This section determines the share of Pd replaced by Pt at which Li2Pd3SN8 (R-3m) attains a mean nearest-neighbour distance of 1.916 Å, with a tolerance of 0.001 Å. All runs use PBE in the unnamed code. Only the settings 0, 33.3, 66.7 and 100 % can be computed.

We begin at 66.7 %. The result is 1.908 Å. The result lies below the target. A single run cannot reveal the trend, so the next run is at 0 %. The value there is 1.896 Å. This moved the result further from the target. The opposite side is tried next, at 100 %, with a result of 1.916 Å. This meets the target of 1.916 Å within the tolerance. The search stops after three runs.